**A wanted change in volume per atom among point defects in crystals that contain molybdenum**

Question: which of 15 point defects in crystals that contain molybdenum reaches a change in volume per atom of 1.057 %, within 0.100 %? I answer it one calculation at a time, with r2SCAN+D3(BJ) in the unnamed plane-wave code. The distance to the site's neighbours of every candidate is already known from earlier calculations. I list them here.

| candidate | crystal structure | defect | mean distance to neighbours (Å) |
|---|---|---|---|
| WMoSeS3 | P3m1 | Nb-doped, cell of 24 atoms | 2.446 |
| MoS2 | P6_3/mmc | Zn-doped, cell of 54 atoms | 2.488 |
| W2Mo3Se7S3 | Cm | As-doped, cell of 30 atoms | 2.530 |
| TaMo3S8 | P-6m2 | 3.12% N | 2.003 |
| TiTaMo2S8 | Pmm2 | Cl-doped, cell of 48 atoms | 2.501 |
| Mo4Te3S5 | P3m1 | Se-doped, cell of 48 atoms | 2.547 |
| MoSeS | P-6m2 | V-doped, cell of 24 atoms | 2.364 |
| TiMo3Te2Se6 | Imm2 | Br-doped, cell of 24 atoms | 2.585 |
| WMoTe2Se2 | P3m1 | Nb-doped, cell of 24 atoms | 2.662 |
| TaW2MoS8 | Pmm2 | 12.5% Nb | 2.454 |
| GaMo2C | P6_3/mmc | Sn-doped, cell of 32 atoms | 2.937 |
| WMoS4 | Cm | As-doped, cell of 36 atoms | 2.534 |
| SrMoO4 | I4_1/a | Ba-doped, cell of 48 atoms | 2.686 |
| NbMoSeS3 | P3m1 | Br-doped, cell of 24 atoms | 2.621 |
| MoSe2 | P6_3/mmc | Pd-doped, cell of 24 atoms | 2.607 |

Previous results for point defects in crystals that contain molybdenum link distance to the site's neighbours and change in volume per atom. Those with a larger distance to the site's neighbours mostly have a larger change in volume per atom, and I choose on that basis.

Nb-doped WMoSeS3 comes first. It gives 0.363 %. Below target. The next choice is Pd-doped MoSe2, with a larger distance to the site's neighbours of 2.607 Å, giving 1.035 %. This is the crystal I was looking for.